Search among films that contain cobalt by density of states near the Fermi level

Using VASP 6.6.1 and PBEsol, the density of states near the Fermi level of 15 films that contain cobalt is calculated one candidate at a time until a value of 1.17 states/eV per atom within 0.04 states/eV per atom is found.

Earlier calculations give the mean nearest-neighbour distance of every candidate, as listed in the following table.

| candidate | crystal structure | film | mean nearest-neighbour distance (Å) |
|---|---|---|---|
| CoNi3Si4(001) | – | 11 Å, Co at the surface | 2.25 |
| MnCo2Ge(110) | Heusler | 4.0 Å | 2.39 |
| CoCu(10-10) | P-3m1 | 4.3 Å | 2.42 |
| CoRh(11-20) | R-3m | 5.2 Å | 2.45 |
| CoRuSi2(001) | P2_1 | 9.2 Å | 2.33 |
| CoAg(110) | P4/nmm | 3.9 Å | 2.44 |
| AlFe3Co2(110) | P4/mmm | 3.9 Å | 2.33 |
| InCo(110) | CsCl type | 4.3 Å | 2.63 |
| VCo2Sn(110) | Heusler | 6.3 Å | 2.47 |
| FeCo4(001) | C2/m | 10.5 Å | 2.38 |
| TiCo(110) | CsCl type | 12.5 Å | 2.48 |
| CoNi6(100) | C2/m | 9.9 Å | 2.40 |
| CoNiPt(100) | P4/nmm | 5.3 Å | 2.42 |
| Fe2Co4Rh3(001) | – | 12 Å, Fe at the surface | 2.49 |
| Fe3CoB4(001) | – | 8 Å, Co at the surface | 1.90 |

Earlier results for films that contain cobalt show that those with a larger mean nearest-neighbour distance mostly have a higher density of states near the Fermi level. For films that contain cobalt, this is used to guide the choice. The search starts with AlFe3Co2(110), which gives 0.84 states/eV per atom. With the result too low, VCo2Sn(110) is calculated next, as its mean nearest-neighbour distance of 2.47 Å is larger. The value obtained is 1.18 states/eV per atom. This result is close enough to 1.17 states/eV per atom, and the crystal is taken as the one sought. In total, two runs were made.